Using CP2K and LDA, the minimum direct gap is calculated for candidates from a set of 16 crystals that contain caesium, one at a time, until a value within 0.06 eV of 1.60 eV is found. The candidates and their formation energy, as obtained in earlier calculations:

```
candidate               formation energy (eV/atom)
Cs2CdSe2O6 (R-3m)                            -1.40
Cs2HgSnTe4 (I-42m)                           -0.61
CsSnAs (P6_3mc)                              -0.40
CsKMgSe2 (P-4m2)                             -0.83
CsAgO (I4/mmm)                               -0.89
CsKMgTe2 (P-4m2)                             -0.71
Cs2In2Br3Cl3 (Fmm2)                          -1.62
CsInSe2 (I4/mcm)                             -0.92
Cs2SnCl6 (Fm-3m)                             -1.76
CsKO (half-Heusler)                          -1.12
CsKMgS2 (P-4m2)                              -0.91
Cs2TiAg2Se4 (P4_2/mcm)                       -0.96
CsKTe (half-Heusler)                         -1.03
Cs2Ga2Br3Cl3 (Fmm2)                          -1.59
Cs2TiAg2Te4 (P4_2/mcm)                       -0.74
CsKSe (half-Heusler)                         -1.08
```

In earlier results for crystals that contain caesium, crystals with a higher formation energy mostly had a smaller minimum direct gap, and this is used to direct the search.

Candidate 1: CsKTe. Calculated minimum direct gap: 2.20 eV. Since the value exceeds the target, the search moves to a higher formation energy. Cs2TiAg2Te4, at -0.74 eV/atom, gives 1.07 eV. Linear estimate: target at formation energy ≈ -0.88 eV/atom. Nearest remaining candidate: CsAgO, formation energy -0.89 eV/atom. Result: 1.42 eV. Joining the last two results by a straight line gives a formation energy of about -0.97 eV/atom for the target. The closest candidate left is Cs2TiAg2Se4, at -0.96 eV/atom, which yields 1.58 eV. This is the crystal that was looked for. No further candidates are examined.